Matching a desired band gap within crystals of four elements

To find which of 13 crystals of four elements has a band gap of 1.62 eV within 0.07 eV, calculations with r2SCAN in VASP were carried out candidate by candidate.

Known values of mean atomic mass for the candidates are given in the table.

| candidate | structure | mean atomic mass (u) |
|---|---|---|
| KAuH2S2 | Pm | 50.4 |
| CsSnI2Cl | P4/mmm | 108.2 |
| Nb3AlPtMo3 | R3 | 98.6 |
| Sc3GaIn4N8 | P3m1 | 48.5 |
| ScZrInC | P-6m2 | 65.8 |
| TiPbSO2 | P4/mmm | 63.8 |
| Zr2HfSiO8 | Amm2 | 43.1 |
| Ba2TaRuO6 | P4/mmm | 65.3 |
| Cs2ScAuI6 | P4/mmm | 126.9 |
| ZrTiSiGe | Pmm2 | 60.0 |
| ZnInAgTe3 | Cm | 111.8 |
| ZnGaNO | Pmc2_1 | 41.3 |
| Hf2NbMoO8 | C222 | 56.2 |

The selection was guided by earlier results for crystals of four elements, in which a higher mean atomic mass is mostly accompanied by a smaller band gap.

For KAuH2S2, the first candidate, the calculation gave 1.49 eV. Too low a result led to the choice of a crystal with a lower mean atomic mass, namely Sc3GaIn4N8 (48.5 u), which yielded 1.16 eV. The calculation for Sc3GaIn4N8 contradicted the rule of thumb by moving away from the target. Other factors besides the mean atomic mass are therefore involved, and the search was continued. A crystal with a lower mean atomic mass was needed after this low value, and ZnGaNO, at 41.3 u, was calculated, giving 1.64 eV. With this, the sought crystal was found after three runs in total.